Which of 9 crystals that contain aluminium has a band gap of 0.4 eV, within 0.1 eV? The band gap is calculated with PBEsol+SOC in VASP, one candidate at a time. The table lists the mean nearest-neighbour distance for each candidate, taken from earlier calculations.

| candidate | structure | mean nearest-neighbour distance (Å) |
|---|---|---|
| Ga3AlAs4 | P-43m | 2.4537 |
| TaAl3 | I4/mmm | 2.7088 |
| YAl2 | cubic Laves | 2.9190 |
| NbAlC2 | P-6m2 | 2.1777 |
| AlBSbP | P3m1 | 2.1550 |
| TiAl3 | I4/mmm | 2.6993 |
| AlGa3P4 | P-43m | 2.3575 |
| Al2SbAs | P-4m2 | 2.5345 |
| AlAgSe2 | P6_3/mmc | 2.4688 |

The choice rests on earlier results for crystals that contain aluminium, in which a larger mean nearest-neighbour distance mostly comes with a smaller band gap.

Calculated first, TiAl3 gives a band gap of 0.0 eV. That is too low, so a crystal with a smaller mean nearest-neighbour distance comes next: AlAgSe2, with 2.4688 Å. It gives 0.9 eV. Linear estimate from the last two results: a mean nearest-neighbour distance of about 2.5969 Å. The closest remaining candidate is Al2SbAs, at 2.5345 Å, giving 0.4 eV. This crystal meets the target within the tolerance, which ends the search.